### Selecting from silicon-doped crystals by substitution energy

Goal: among 12 silicon-doped crystals, find one with a substitution energy of −2.300 eV within 0.100 eV. Each candidate is calculated in turn with PET-OMat-S using UPET.

From earlier calculations, each candidate has a known change in volume per atom:

```
candidate,crystal structure,defect,change in volume (%)
GaN,zinc blende,"Si-doped, cell of 32 atoms",-1.43
Ga2O3,R-3c,"Si-doped, cell of 40 atoms",-1.30
NbGa2SbO8,Cm,"Si-doped, cell of 48 atoms",-1.11
AlAs,wurtzite,"Si-doped, cell of 48 atoms",-0.23
NaLiGaH2,I4mm,"Si-doped, cell of 25 atoms",-0.70
Al2SbAs,C222,"Si-doped, cell of 24 atoms",-0.46
GaAlAs2,P2/m,"Si-doped, cell of 32 atoms",-0.33
GaSb,zinc blende,"Si-doped, cell of 32 atoms",0.09
In2SbP,P3m1,"Si-doped, +0.5% biaxial strain in the (0001) plane, cell of 36 atoms",-0.63
Zn2AuPtGe2,R3m,"Si-doped, cell of 24 atoms",-0.88
GaIn3As4,R3m,"Si-doped, cell of 32 atoms",0.03
HfGeO4,Cmmm,"Si-doped, cell of 24 atoms",-2.15
```

The choice is guided by earlier results for silicon-doped crystals: where the change in volume per atom is larger, the substitution energy is mostly higher too.

With Si-doped Al2SbAs as the starting point, the result is 1.248 eV.

With the value too high, Si-doped HfGeO4 is tried next for its smaller change in volume per atom of −2.15 %. Result: −2.349 eV.

With a result matching −2.300 eV, this crystal is the one looked for. It took two runs.